## Screening crystals with the Heusler structure for a target maximum atomic spin moment

Calculations with PBEsol in SIESTA were run on one candidate at a time to find which of 13 crystals with the Heusler structure had a maximum atomic spin moment of 1.15 μB, within 0.10 μB.

The following values of density of states near the Fermi level, one per candidate, came from earlier calculations.

\begin{tabular}{lr}
\hline
candidate & DOS within 0.2 eV of the Fermi level (states/eV per atom) \\
\hline
MnGaPd2 & 0.48 \\
MnAu2Sn & 0.29 \\
VNi2Sn & 1.23 \\
MnAlAu2 & 0.39 \\
MnPd2Sb & 0.39 \\
LaTiPt2 & 1.30 \\
CrRu2Si & 0.39 \\
FeRu2Sn & 0.64 \\
FeRu2Si & 0.67 \\
ZrCo2Sn & 0.36 \\
MnGaPt2 & 0.50 \\
TaMn2Al & 0.75 \\
MnGaNi2 & 0.67 \\
\hline
\end{tabular}

Among crystals with the Heusler structure, a higher density of states near the Fermi level had mostly gone with a smaller maximum atomic spin moment in earlier results, and the choice was guided by this.

VNi2Sn was calculated first and gave 0.77 μB. Being too low, the value called for a crystal with a lower density of states near the Fermi level. TaMn2Al, at 0.75 states/eV per atom, was chosen and gave 1.16 μB. This crystal was within the tolerance of the target, and the search ended after two runs.